This section determines the biaxial strain in the (001) plane that brings the volume per atom of Si5Ge2C3 (Imm2) to 14.20 Å³ within 0.03 Å³. The calculations use r2SCAN in VASP 6.6.1. We can run the calculation only at 0, +1, +2 and +3 %.

The first run, at 0 %, gives 13.89 Å³. So far the value is too low. Given that stretching a crystal usually gives it more volume, the search turns to +2 %, where the calculation yields 14.22 Å³. This lies within the tolerance, and the search ends after two runs.